# A target minimum direct gap among crystals that contain germanium

Which of 14 crystals that contain germanium has a minimum direct gap of 2.080 eV, within 0.100 eV? Calculations with PBE in GPAW, one candidate at a time, can find out.

As a starting point, here is the formation energy of each candidate from earlier calculations.

\begin{tabular}{lr}
\hline
candidate & formation energy (eV/atom) \\
\hline
HfIn2GeO7 (Cm) & -2.0321 \\
MgZn2GeO4 (P-42m) & -1.5018 \\
Ru4Si3Ge (R3) & -0.5133 \\
Rb2Ge2I3Cl3 (Pmmm) & -1.0960 \\
ScTaPd2Ge2 (R3m) & -0.5713 \\
MgHg3Ge2Se8 (C2) & -0.3952 \\
GeSeS (I2\_12\_12\_1) & -0.2922 \\
TiGe2N4 (R3m) & -0.2981 \\
MgGeSn2O6 (R3) & -1.6484 \\
ZrTiGe4O12 (C2) & -2.1123 \\
ZnGeP2 (I-42d) & -0.2348 \\
ZrGeO4 (I4\_1/a) & -2.5272 \\
TiGeO4 (Pmmm) & -2.2904 \\
HfSiGe2O8 (P-1) & -2.1984 \\
\hline
\end{tabular}

Among crystals that contain germanium, a higher formation energy has mostly gone together with a smaller minimum direct gap in earlier results, and that pattern guides the search.

1. Starting with ZrTiGe4O12, the calculation gives 3.267 eV.
2. Too high, then. Next is Rb2Ge2I3Cl3, whose formation energy of −1.0960 eV/atom is higher, and it yields 0.236 eV.
3. By a linear estimate from the last two results, the target lies near a formation energy of −1.7143 eV/atom. The closest remaining candidate is MgGeSn2O6, at −1.6484 eV/atom, which yields 2.142 eV.

This crystal fits, and the search ends here.